Target: an in-plane stress of -3.340 GPa for ZrTiSi2Ge2 (F222), within 0.500 GPa. The setting varied is biaxial strain in the (001) plane, and the in-plane stress is calculated with PBE using VASP 6.6.1. Runs are available only at -1.5, -0.75, +0.75 and +1.5 %.

A first calculation at +0.75 % returns 1.974 GPa. The value so far is too high. Since more stretching needs more tensile stress, the next run moves to -1.5 %, which gives -4.493 GPa. The next setting comes from a straight line through the last two runs, which hits the target at roughly -1.10 %. Nearest available is -0.75 %, with -2.151 GPa. No available setting meets the target. Neighbours -1.5 % and -0.75 % bracket -3.340 GPa, yet both miss the tolerance. Closest: -1.5 %, at -4.493 GPa. Linear interpolation puts the target at about -1.13 %.